## Finding the pressure that gives Hf3Ta2Te2Se8 (P3m1) the wanted change in volume per atom

At which pressure does the change in volume per atom of Hf3Ta2Te2Se8 (P3m1) come to -4.406 %, within 0.200 %? Calculations with PBE+D3(BJ) in VASP 6.6.1 answer this. Runs can only be set up at the following settings: 0.5, 1, 1.5 and 2 GPa.

A first calculation at 1.5 GPa yields -3.510 %. At this point the result is too high, but one run cannot show the direction. A second run at 2 GPa yields -4.481 %. With this, the result is within the tolerance and we stop after two runs.